For Li2NbBiO6 (R-3), we look for the biaxial strain in the (0001) plane that brings the band gap to 2.619 eV, allowing a tolerance of 0.006 eV. Each run is an HSE06@PBE calculation in GPAW. The crystal structures were not relaxed with the same method. That step had already been done with PBE. Only the following settings can be computed: 0, +0.75, +1.5 and +2.25 %.

Our starting point is 0 %. There the result is 2.689 eV. Too high at the first, end-of-range setting. That leaves settings on one side only. The next, +1.5 %, gives 2.622 eV. That lies close enough to the target of 2.619 eV, and the search is complete after two runs.